Which of the crystals that contain gallium has the wanted minimum direct gap

We look for a crystal among 11 crystals that contain gallium with a minimum direct gap of 0.832 eV, to within 0.030 eV. Each candidate is calculated separately, using GLLB-SC in GPAW. We did not relax the structures with the same method: that step was done with PBE+D3(BJ).

The table below lists the mean atomic mass of each candidate, which is already known.

| candidate | structure | mean atomic mass (u) |
|---|---|---|
| Ga8Se7S | Cm | 71 |
| GaInTeSe | P3m1 | 98 |
| Ga3Te2Se | Cm | 91 |
| GaSe | R3m | 74 |
| GaTe | P-6m2 | 99 |
| Ga4TeSe2S | P2/m | 75 |
| Ga2In6Se5S3 | P3m1 | 82 |
| GaSe | P6_3mc | 74 |
| Ga4SeS3 | P3m1 | 57 |
| GaInSeS | P3m1 | 74 |
| GaTe | C2/m | 99 |

To choose the next candidate, the workflow relies on earlier results for crystals that contain gallium: in these, a higher mean atomic mass mostly comes with a smaller minimum direct gap.

1. Our first calculation, for Ga8Se7S, gives a minimum direct gap of 1.594 eV.
2. The result is above the target. We move to a crystal with a higher mean atomic mass, Ga3Te2Se at 91 u, and obtain 1.192 eV.
3. Too high, so we choose a higher mean atomic mass. The next candidate is GaTe (P-6m2) (99 u), which gives 0.815 eV.

Its result is within the tolerance, so the search stops here with this crystal as the answer.